Reaching a wanted volume per atom in Pt3SiGe (Cmcm): a scan of the biaxial strain in the (001) plane

For Pt3SiGe (Cmcm), the biaxial strain in the (001) plane is varied until the volume per atom reaches 15.504 Å³ within 0.020 Å³, with each run calculated by r2SCAN in VASP. The choice is limited to -3, -2, -1 and 0 %, because runs were possible only at these settings.

Starting at −1 % gives a value of 15.387 Å³. Up to this point the value was too low. It is known that stretching a crystal usually gives it more volume, so the search moved to 0 % and obtained 15.513 Å³.

The result lies close enough to 15.504 Å³ to count as a match, and the search stopped here. Exactly 15.504 Å³ would lie at about −0.07 %, based on interpolation between the runs.